Out of 10 crystals that contain tellurium, one with a Young's modulus of 26.11 GPa is sought, within 1.00 GPa. Each candidate is calculated in turn with PET-MAD-S 1.6 in UPET.

Earlier calculations give the volume per atom for each candidate, as listed below.

| candidate | volume per atom (Å³) |
|---|---|
| TaNbTe8 (P422) | 30.35 |
| HfTiTe4 (Pc) | 27.69 |
| Zn5TeSe2S2 (I-4m2) | 22.48 |
| SnPbTeS (C2/m) | 29.64 |
| GaIn2Te2Se (Immm) | 27.08 |
| MgCdHgTe3 (P3m1) | 34.82 |
| SrLi4TeC (R3m) | 18.05 |
| Zn6Te4SeS (C2) | 25.89 |
| Zn2TeS (P3m1) | 23.96 |
| AgInTe2 (R-3m) | 27.31 |

In crystals that contain tellurium, as earlier results show, the Young's modulus mostly falls as the volume per atom rises: a larger volume per atom goes with a lower Young's modulus. This guides the search.

The first candidate is AgInTe2. Its Young's modulus comes out as 57.94 GPa. Too high. The search moves to a larger volume per atom and takes MgCdHgTe3 (34.82 Å³). Its result is 26.67 GPa. That settles it: this is the crystal that was looked for.